The target is a volume per atom of 32.116 Å³ for BiSb3Te5Se (R3m). A deviation of up to 0.030 Å³ is acceptable. We change the strain along [001] under uniaxial stress and calculate with PET-MAD-S 1.6+D3(BJ) in UPET 0.3.1. Keep in mind that only a few settings are available. They are -1.5, -0.75, 0, +0.75 and +1.5 %.

Let us start with 0 %. The result is 32.346 Å³. The current value is too high. Here the physics helps, since stretching a crystal usually gives it more volume. The next setting is therefore -0.75 %. It gives 32.229 Å³. Draw a straight line through the last two runs. It reaches the target at about -1.47 %. The nearest available setting is -1.5 %, which gives 32.100 Å³. This result is within the tolerance. No more runs are needed.